## Finding a crystal with a given mean nearest-neighbour distance among crystals of space group I4/mmm

This record follows a search through 12 crystals of space group I4/mmm for a mean nearest-neighbour distance of 2.8459 Å, within 0.0300 Å. Each candidate is calculated in turn with PET-OMat-S, using UPET 0.3.1. For all candidates the mean atomic mass is already known. It is listed here.

<table>
<tr><th>candidate</th><th>mean atomic mass (u)</th></tr>
<tr><td>Zr2Cu</td><td>82.00</td></tr>
<tr><td>Al2Ni5Pt</td><td>67.81</td></tr>
<tr><td>HfH2</td><td>60.17</td></tr>
<tr><td>Al4Cu</td><td>34.29</td></tr>
<tr><td>Au3Pd</td><td>174.33</td></tr>
<tr><td>Sr3Mo2O7</td><td>47.23</td></tr>
<tr><td>CsHf2P2</td><td>110.37</td></tr>
<tr><td>Cr2In</td><td>72.94</td></tr>
<tr><td>VCo2Ge2</td><td>62.81</td></tr>
<tr><td>Ta3W2</td><td>182.11</td></tr>
<tr><td>FeNi3</td><td>57.98</td></tr>
<tr><td>Co2Pd</td><td>74.76</td></tr>
</table>

Earlier results for crystals of space group I4/mmm show that those with a higher mean atomic mass mostly have a larger mean nearest-neighbour distance. This guides the choice of the next candidate.

Starting with Au3Pd, we obtain 2.8844 Å. The result lies above the target, so the search moves to a lower mean atomic mass. CsHf2P2, at 110.37 u, gives 2.8719 Å. This is the crystal we were looking for, and the search ends here.